Search for the pressure that yields a target band gap in SnSiO4 (Pmmm)

The pressure at which the band gap of SnSiO4 (Pmmm) reaches 1.48 eV, within 0.06 eV, is determined from PBE+D3(BJ) calculations performed with CP2K. No settings other than 0, 5, 10 and 20 GPa were available for the calculations.

A value of 1.37 eV results from the initial calculation at 0 GPa. The value from the first run at an extreme setting was found to be too low, which left settings on one side only. 10 GPa was taken next and gave 1.91 eV. The target is bracketed by the runs at 0 GPa and 10 GPa. An intermediate setting, 5 GPa, gives 1.65 eV. No setting meets the tolerance. The neighbouring settings 0 GPa and 5 GPa give results either side of the target of 1.48 eV, but neither lies close enough. The nearer is 0 GPa, with 1.37 eV, and a straight line between the two results reaches 1.48 eV at about 2.0 GPa.